### Screening crystals of three elements for a target minimum direct gap

This page tracks a search through 12 crystals of three elements for a minimum direct gap of 0.71 eV within 0.10 eV, with each candidate calculated separately in the unnamed code at the PBEsol level. The table below collects the mean nearest-neighbour distance for every candidate, taken from earlier calculations.

\begin{tabular}{lr}
\hline
candidate & mean nearest-neighbour distance (Å) \\
\hline
Mg2Cd3Te5 (I-4m2) & 2.7956 \\
ScAlN2 (P4/mmm) & 2.1450 \\
HfTi3O8 (P-42m) & 1.9016 \\
AlGa3P4 (Cm) & 2.3551 \\
ZrSiO4 (C2/m) & 1.7526 \\
SiSn6O8 (F-43m) & 1.9453 \\
ZrGe2O6 (P-31m) & 1.9212 \\
Si2Sb2O7 (Fd-3m) & 1.9102 \\
GaInP2 (Ima2) & 2.4065 \\
Mg3Zn2O5 (I4/mmm) & 2.1048 \\
Mg2Pd3O8 (P6\_3mc) & 1.9813 \\
Sc3GaP4 (Cm) & 2.4552 \\
\hline
\end{tabular}

To pick candidates, we rely on what earlier results for crystals of three elements show: those with a larger mean nearest-neighbour distance mostly have a smaller minimum direct gap.

1. The search begins with HfTi3O8, at 2.55 eV.
2. Because the result is too high, we choose AlGa3P4 next, whose mean nearest-neighbour distance of 2.3551 Å is larger. Its value is 1.39 eV.
3. That is too high, so a crystal with a larger mean nearest-neighbour distance is next: GaInP2, whose mean nearest-neighbour distance is 2.4065 Å. It gives 0.76 eV.

This crystal meets the tolerance, and the search closes after three runs.